For AlBN2 (P-4m2), the biaxial strain in the (001) plane is varied until the minimum direct gap is within 0.02 eV of 2.88 eV. All runs use LDA in SIESTA. The permitted settings are 0, +1.5, +3 and +4.5 %. No other values can be requested.

The first run, at 0 %, gives 3.00 eV. +3 % is run second. The first run used an extreme setting and gave too high a value, which leaves only settings on one side. The value for +3 % is 2.78 eV. From the last two points, a straight line predicts the target at about +1.6 %. Running at +1.5 %, the nearest available value, gives 2.89 eV. That lies within the tolerance, so no further runs are made.

The runs described above are listed below in the order in which they were made.

```
strain (%)	minimum direct gap (eV)
0	3.00
3	2.78
1.5	2.89
```